## Finding the share of Cd replaced by Pb that gives TiCd (P4/nmm) the wanted lattice parameter a

Using PET-MAD-S 1.6 in UPET, we look for the share of Cd replaced by Pb at which the lattice parameter a of TiCd (P4/nmm) equals 2.908 Å to within 0.002 Å. Keep in mind that calculations are available only at 0, 5.56, 12.5 and 25 %, so the answer has to be one of these settings.

At 25 %, the first calculation yields 2.954 Å. Result of the first run, at an extreme setting: too high. Settings on one side are therefore excluded, and 12.5 % is run next. It gives 2.933 Å. Since the last step helped but did not reach the target, we push on to 5.56 % and get 2.918 Å. Drawing a straight line through the last two results, we expect the target at about 0.9 %. The nearest setting we can use is 0 %, and it gives 2.909 Å. The run at 0 % gives 2.909 Å and meets the target of 2.908 Å, after four runs.